Finding the strain along [1-100] under uniaxial stress at which BeCdHgTe3 (P3m1) reaches a set uniaxial stress

Search over strain along [1-100] under uniaxial stress for BeCdHgTe3 (P3m1). Target uniaxial stress: 0.30 GPa within 0.06 GPa. Each run is a PBE calculation in VASP 6.6.1. The choice is limited to -1.5, -0.75, +0.75 and +1.5 %. Runs at other settings are not possible.

First setting −0.75 %. The value comes out as −0.30 GPa.

More stretching needs more tensile stress. The value so far is too low. So +0.75 % is tried next. It gives 0.29 GPa.

This is close enough. The search is complete after two runs.